The biaxial strain in the (100) plane that gives SiO2 (rutile) a chosen strain normal to the plane

The aim is to find the biaxial strain in the (100) plane at which the strain normal to the plane of SiO2 (rutile) reaches −0.929 %, within 0.090 %. Calculations with PBE in SIESTA answer this. Calculations could be carried out at -1, -0.5, +0.5 and +1 % and at no other settings.

At −0.5 %, the calculation yields 0.435 %. The result so far is too high. It is known that a crystal that is stretched in a plane usually gets thinner across it. The next run therefore uses +1 %. It gives −0.887 %. The result is within the tolerance. No further runs are needed.